### Finding the biaxial strain in the (001) plane at which Ge3SnS4 (C2/m) reaches a wanted mean nearest-neighbour distance

For Ge3SnS4 (C2/m), we ask which biaxial strain in the (001) plane gives a mean nearest-neighbour distance of 2.584 Å, with a tolerance of 0.001 Å, and answer it with r2SCAN runs in GPAW. Runs can be performed at -3, -2, -1 and 0 %, but not at any intermediate setting.

Our first run is at 0 % and gives 2.596 Å. So far the value is too high. We know that stretching a crystal usually moves its atoms apart, so the search continues with -1 % and obtains 2.591 Å.

By a linear estimate the target lies near -2.4 %. The nearest setting we can use is -2 %, which gives 2.584 Å. This is within the tolerance, so the search ends here after three runs.